**Search over biaxial strain in the (001) plane for a target mean nearest-neighbour distance of K2Hf2O5 (Pnna)**

For K2Hf2O5 (Pnna), I searched for the biaxial strain in the (001) plane that brings the mean nearest-neighbour distance to 2.1325 Å ± 0.0009 Å. All runs used PBEsol in VASP. I can only run calculations at the following settings: -2.25, -1.5, -0.75 and 0 %.

The first run, at 0 %, gave 2.1443 Å. So far the result is too high. It is known that stretching a crystal usually moves its atoms apart. On that basis I continued with -1.5 %, which gave 2.1324 Å. The result lies within the tolerance of the target, so no further runs are needed. I estimate by interpolation that exactly 2.1325 Å is reached at about -1.487 %.